The task is to find the share of O replaced by S that gives Y2O3 (Pbcn) a density of 3.83 g/cm³, to within 0.08 g/cm³. The runs use PBEsol in the unnamed plane-wave code. Calculations are available only at the following settings: 0, 16.7, 50, 83.3 and 100 %.

We start at 0 % and obtain 5.42 g/cm³. Starting at an extreme setting gave a value above the target. The remaining candidates therefore all lie on one side, and 16.7 % is tried next. The result is 5.06 g/cm³.

A straight line through the last two runs reaches the target at about 74 %. The nearest available setting is 83.3 %, which gives 4.08 g/cm³. The last step went the right way but not far enough, so 100 % comes next. It gives 3.85 g/cm³. The search is complete, since the result now meets the target of 3.83 g/cm³ within the tolerance. It used four runs.